Calculations with r2SCAN in GPAW were run on one candidate at a time to find which of 14 crystals that contain gallium had a formation energy of -0.50 eV/atom, within 0.03 eV/atom.

For each candidate, mean nearest-neighbour distance was available from earlier calculations and is shown here.

| candidate | structure | mean nearest-neighbour distance (Å) |
|---|---|---|
| GaSe | I4/mcm | 2.606 |
| V4GaS8 | F-43m | 2.297 |
| GaAl3As4 | Amm2 | 2.459 |
| Ga4SbAs3 | Cm | 2.483 |
| LiGa2Ag | P2/m | 2.755 |
| Ga3InSbAs3 | Cm | 2.505 |
| Ga2BSbAs2 | I-4m2 | 2.357 |
| MgTi2Ga | I-4m2 | 2.766 |
| Nb2GaC | P6_3/mmc | 2.343 |
| AlGaIn2Sb4 | Amm2 | 2.711 |
| Ga2TeS2 | I4_1md | 2.357 |
| Ga2SiSe | I-42d | 2.435 |
| GaInTeSe | Fmmm | 2.702 |
| AlGa2As3 | Imm2 | 2.458 |

Candidates were picked using a trend seen in earlier results for crystals that contain gallium, where those with a larger mean nearest-neighbour distance mostly showed a higher formation energy.

For the first candidate, V4GaS8, the calculated formation energy was -1.16 eV/atom. Being too low, the value called for a crystal with a larger mean nearest-neighbour distance. GaInTeSe, at 2.702 Å, was chosen and gave -0.46 eV/atom. The value was too high. The search moved to a smaller mean nearest-neighbour distance with GaSe (2.606 Å), which gave -0.48 eV/atom. This crystal was accepted as the one sought, which ended the search.